## Searching crystals that contain antimony for a chosen density

Calculations with PET-OMat-S in UPET search 10 crystals that contain antimony for a density of 4.7 g/cm³, within 0.1 g/cm³, one candidate at a time.

The known mean atomic mass of the candidates is collected in the following table.

| candidate | mean atomic mass (u) |
|---|---|
| Al5Sb3AsP (R3m) | 60.6 |
| Sn6SbAs3 (R-3m) | 105.9 |
| ScGe2SbTe2 (P4mm) | 94.5 |
| Al8Sb3As4N (P3m1) | 55.9 |
| Li2Sb (P4/nmm) | 45.2 |
| GaIn2SbP2 (Imm2) | 80.5 |
| Al3In2Sb3As2 (Cm) | 82.6 |
| B2SbP3 (Cmcm) | 39.4 |
| Al2In2SbP3 (Amm2) | 62.3 |
| GaBSb2 (P-4m2) | 81.0 |

Among crystals that contain antimony, a higher mean atomic mass mostly goes with a higher density, as earlier results show. The search uses this to pick candidates. First in line is B2SbP3, with a calculated density of 3.3 g/cm³. The result falls short of the target. We turn to a crystal with a higher mean atomic mass, Al2In2SbP3 with 62.3 u, and obtain 4.0 g/cm³. A straight line through the last two results puts the target at a mean atomic mass of about 85.2 u. Of the candidates left, Al3In2Sb3As2 comes nearest with 82.6 u, and it gives 4.6 g/cm³. This matches the target of 4.7 g/cm³, and the search stops after three runs.